We look among 12 crystals that contain indium for a volume per atom of 29.5 Å³, within 0.8 Å³. The volume per atom is computed for a single candidate at a time, using PBE in VASP 6.6.1. The mean atomic mass of every candidate is already known. The table lists it.

```
candidate	structure	mean atomic mass (u)
Ga2In5Sb7	R3m	111.85
InTl	R-3m	159.60
Ga3InSb4	Pm	101.38
ZrIn8	I4/mmm	112.20
InTlCu2S4	I-4	71.82
Hf2InS3	P-3m1	94.66
AlGaInSb3	Imm2	96.13
Y2GaInN4	Cm	52.30
BaIn9Ni2	P6/mmm	107.34
InBN2	P-6m2	38.41
Al2GaInN4	Pm	36.82
ScAlGaInN4	Pm	39.06
```

For crystals that contain indium, earlier results point one way. When the mean atomic mass is higher, the volume per atom is mostly larger too. That helps decide which candidate to try.

The search begins with ZrIn8. The calculation gives 25.5 Å³. That is too low. So the next crystal should have a higher mean atomic mass. We pick InTl, with 159.60 u. It gives 29.3 Å³. That is close enough to 29.5 Å³. The search among the crystals ends here.